**Searching among crystals that contain nitrogen for a prescribed elastic constant C33**

Among 13 crystals that contain nitrogen, the aim is an elastic constant C33 of 243.20 GPa (tolerance 20.00 GPa). Candidates are calculated one by one using MACE-MPA-0 in MACE.

Earlier calculations give the volume per atom of each candidate:

```
candidate          volume per atom (Å³)
VMo3N4 (P6_3/mmc)                   9.7
MnSnSbN (P3m1)                     21.1
Al5Ga2BN8 (P3m1)                   10.4
TiNbN2 (P4/mmm)                    10.3
YIn2N3 (P-3m1)                     13.7
Nb2MoCN2 (P-6m2)                   10.9
In5BN6 (R3)                        13.7
AlGa3PN3 (P3m1)                    13.3
ZrVSiN (R3m)                       13.6
TiZnN2 (I-42d)                     12.3
Al2Ga3InN6 (P3m1)                  12.0
Mn2FeC6N6 (P-31m)                  13.6
La2MoN2O2 (P-6m2)                  16.3
```

Guided by earlier results for crystals that contain nitrogen, in which the elastic constant C33 is mostly lower where the volume per atom is larger, the search proceeds accordingly.

The first candidate is Al5Ga2BN8, with an elastic constant C33 of 377.54 GPa.

This is too high, so a crystal with a larger volume per atom follows: Al2Ga3InN6, with 12.0 Å³. It gives 355.09 GPa.

Linear estimation gives a volume per atom of about 20.0 Å³ for the target. Among the candidates left, MnSnSbN lies nearest at 21.1 Å³, and its result is 62.30 GPa.

From a straight line through the latest two points, the target corresponds to a volume per atom of about 15.5 Å³. We calculate La2MoN2O2 (16.3 Å³), the closest match, and obtain 250.39 GPa.

The search concludes with this crystal, which matches the target.